The question is which of 12 crystals of space group I4/mmm has a volume per atom of 15.3 Å³, within 0.5 Å³. I calculated the volume per atom for one candidate at a time, with SevenNet-0 in SevenNet. For all candidates, the mean atomic mass is known beforehand:

```
candidate	mean atomic mass (u)
BaMn2As2	79.41
Zr4CrC2N3	48.29
LaNi2P2	63.65
Sn3Te2Se	115.05
La2TeO2	87.48
NbSi2	49.69
Zr2Cu	82.00
Ca2SiO4	24.61
Al2Ru	51.68
LiAgS	48.96
CoCu2	62.01
Mg2Ag	52.16
```

For crystals of space group I4/mmm, earlier results link the two properties. Those with a higher mean atomic mass mostly have a larger volume per atom. I picked candidates on that basis. The first candidate is La2TeO2. Its volume per atom comes out as 22.6 Å³. The result is above the target. I moved to a crystal with a lower mean atomic mass, LaNi2P2 with 63.65 u. It comes out at 15.5 Å³. That settles it, after two runs in total.